A wanted effective hole mass within a set of crystals that contain selenium

Here we search 13 crystals that contain selenium for an effective hole mass of 0.33 mₑ within 0.01 mₑ. We run SCAN calculations in GPAW 26.7.0, one candidate after the other. The table below lists the minimum direct gap of each candidate, taken from earlier calculations.

```
candidate   structure  minimum direct gap (eV)
MgSn2SeS2      I4/mmm                      0.9
Mg3TeSe2        I-4m2                      2.7
Zn2Cd2SeS3       P3m1                      1.6
Cd3TeSe2        I-4m2                      0.8
Y2Se2S          P-6m2                      1.9
MgPb2SeS2      I4/mmm                      1.5
Zn2TeSe          P3m1                      0.9
MgSe        rock salt                      3.4
Zn3TeSe2        I-4m2                      1.5
CuBSe2          I-42d                      1.7
Zn2Be2SeS3       P3m1                      2.8
Cd4SeS3         P-43m                      1.3
Zn4SeS3         P-43m                      2.4
```

Among crystals that contain selenium, a larger minimum direct gap has mostly gone with a larger effective hole mass in earlier results. This tells us where to look first.

For Zn3TeSe2, our first candidate, the calculation gives 0.25 mₑ.

Too low. We therefore choose Y2Se2S, with a larger minimum direct gap of 1.9 eV, and obtain 0.32 mₑ.

So this crystal fits the target within the tolerance, and we stop here.